# A target longitudinal speed of sound among crystals of space group P3m1 that contain arsenic

The target is a longitudinal speed of sound of 3.884 km/s, with a tolerance of 0.090 km/s, among 10 crystals of space group P3m1 that contain arsenic. Each candidate is calculated in turn with PET-OMat-S in UPET. Already available for all candidates is the mean atomic mass, given in this table.

| candidate | mean atomic mass (u) |
|---|---|
| Al4In2AsP5 | 47 |
| AlIn2As3 | 80 |
| Ga3As2P | 65 |
| CoRhBiAs | 111 |
| B6Sb5As | 62 |
| Al3As2P | 44 |
| Al3Bi2As | 96 |
| In3As2P | 88 |
| FeRhBiAs | 111 |
| Ga6Sb3As2P | 80 |

Guided by earlier results for crystals of space group P3m1 that contain arsenic, the search assumes that a higher mean atomic mass mostly means a lower longitudinal speed of sound. For FeRhBiAs, the first candidate, the result is 3.347 km/s. With the result too low, Al3Bi2As follows, having a lower mean atomic mass of 96 u. It gives 3.879 km/s. For Al3Bi2As, the result of 3.879 km/s meets the target. In total, two runs were needed.